My aim in this section is to find the biaxial strain in the (0001) plane at which ScZnInO4 (R3m) attains a volume per atom of 12.397 Å³, to within 0.030 Å³. The calculations were done with PET-OMAD-S, using UPET 0.3.1. The available data are limited to the settings -2, -1, 0, +1 and +2 %.

The run at -2 %, with which I began, gives 12.242 Å³. The search has so far produced a value that is too low. As stretching a crystal usually gives it more volume, the setting to try next is 0 %. Its result is 12.546 Å³. A linear estimate from the last two results places the target near -1.0 %. I therefore ran at -1 %, the closest setting available, which gives 12.396 Å³. That is close enough to 12.397 Å³, and the search is complete.